What strain along [100] under uniaxial stress gives MnCrO4 (Cmmm) a volume per atom of 9.028 Å³, within 0.007 Å³? PBEsol calculations in Quantum ESPRESSO 7.5 provide the answer. Calculations are available only at -2.25, -1.5, -0.75 and 0 %.

A first run at -0.75 % yields 9.123 Å³.

So far the result is too high, and stretching a crystal usually gives it more volume. The search therefore continues with -2.25 %, giving 9.031 Å³. That lies close enough to the target of 9.028 Å³, and the search stops here.